We look for the biaxial strain in the (001) plane that gives ZrHfNb2O8 (Amm2) a density of 7.243 g/cm³, within 0.020 g/cm³. Each run is an r2SCAN calculation in VASP. Runs were possible at a fixed set of settings only. These were -2, -1, 0, +1 and +2 %.

At 0 %, the calculation gives 7.455 g/cm³. The current value is too high. Here the physics helps, since stretching a crystal usually lowers its density. The next setting is therefore +2 %. It gives 7.230 g/cm³. That is within the tolerance, and the search ends. To hit 7.243 g/cm³ exactly, the setting would be roughly +1.88 %, judging by interpolation between the runs.